**Matching a wanted density for Ga2AsP (Pm) by adjusting the share of As replaced by Sb**

Target: a density of 4.59 g/cm³ for Ga2AsP (Pm), give or take 0.01 g/cm³. The setting to find is the share of As replaced by Sb. Calculations are done with MACE-MPA-0 in MACE. The available settings are 0, 33.3, 66.7 and 100 %. There are no runs at any other setting.

Starting point: 66.7 %, which gives 4.78 g/cm³.
That is too high, and one run does not tell us which way to go. So a second run at 33.3 %: it gives 4.69 g/cm³.
The last step helped but fell short, so 0 % next. It gives 4.59 g/cm³.
That meets the target of 4.59 g/cm³ within the tolerance, which ends the search.